For WSeS (R3m), we ask which number of layers gives a band gap of 0.7 eV, with a tolerance of 0.1 eV, and answer it with r2SCAN+rVV10 runs in VASP. Before the calculations, the structures were relaxed using PBE+D3(BJ). Runs can be performed at 1, 2, 3 and 5 layers, but not at any intermediate setting.

Our first run is at 5 layers and gives 0.0 eV. The first run used an end setting of the range and gave a value that is too low, so only settings on one side remain. We therefore continue with 2 layers, which gives 1.2 eV. We narrow the range between 2 layers and 5 layers with a run at 3 layers, which gives 0.7 eV. With 0.7 eV at 3 layers, the target of 0.7 eV is reached. In all, three runs were needed.